The biaxial strain in the (001) plane at which Si2GeC (P-4m2) attains a specified density of states near the Fermi level

The density of states near the Fermi level of Si2GeC (P-4m2) is to be brought to 0.232 states/eV per atom, within 0.004 states/eV per atom, by adjusting the biaxial strain in the (001) plane. All runs use PBE+D3(BJ) in CP2K 2026.2. Calculations are available only at the following settings: -2, -1, 0, +1 and +2 %.

The run at 0 % returns 0.203 states/eV per atom. A second run is needed to find the direction, the first value being too low. It is made at +1 % and gives 0.179 states/eV per atom. A straight line through the last two runs reaches the target at about −1.2 %. The nearest available setting, −1 %, gives 0.221 states/eV per atom. Because the previous step fell short, the search proceeds further, to −2 %. The value obtained is 0.232 states/eV per atom. With this result inside the tolerance, the search stops.